This entry searches 13 crystals of four elements for one with a band gap of 2.93 eV, allowing 0.20 eV. I calculate candidates in turn with GLLB-SC, using GPAW. These calculations start from structures relaxed earlier with PBE. Here is the mean atomic mass of each candidate, known beforehand.

```
candidate,structure,mean atomic mass (u)
ScAlBi2O6,P4/mmm,59
BaHfO2F2,R3m,64
Cd6Te3Se2S,Cm,104
ZnCdPt2F12,P-1,50
ScGa2BN4,Pm,31
Ge3TeSeS,Cm,76
ZrTiPb2O6,Imm2,65
TiSiPb2O6,P4/mmm,59
Ga3InAsP3,Amm2,61
ZnCdHgTe3,Cm,127
MgCu2SnS4,I-4,50
MgZnSi2N4,Pc,25
Li3AgBrCl3,I4mm,39
```

For crystals of four elements, those whose mean atomic mass is higher have mostly had a band gap that is smaller, according to earlier results. That guides which candidate comes next.

Starting with Li3AgBrCl3, the band gap is 4.31 eV. Since the value is too high, a higher mean atomic mass is needed. ScAlBi2O6 has 59 u and gives 2.83 eV. So this is the crystal that fits the target of 2.93 eV. The search ends after two runs.